# Biaxial strain in the (0001) plane required for a given density of Si3Ge2C (P3m1)

The objective is a density of 4.10 g/cm³ for Si3Ge2C (P3m1), to within 0.02 g/cm³, by adjusting the biaxial strain in the (0001) plane. Each run is a PBEsol calculation in VASP 6.6.1. Only the following settings can be evaluated: -4.5, -3, -1.5 and 0 %.

The search begins at -4.5 %, which gives 4.13 g/cm³.

With the result too high, the next setting is chosen on the side indicated by physics: stretching a crystal usually lowers its density. The run at -3 % returns 4.05 g/cm³.

No setting is found. The target of 4.10 g/cm³ falls between the results of -4.5 % and -3 %, which are adjacent settings, and neither is within the tolerance. The result for -4.5 %, 4.13 g/cm³, is the closer of the two. Linear interpolation gives about -3.9 % as the setting that would meet the target.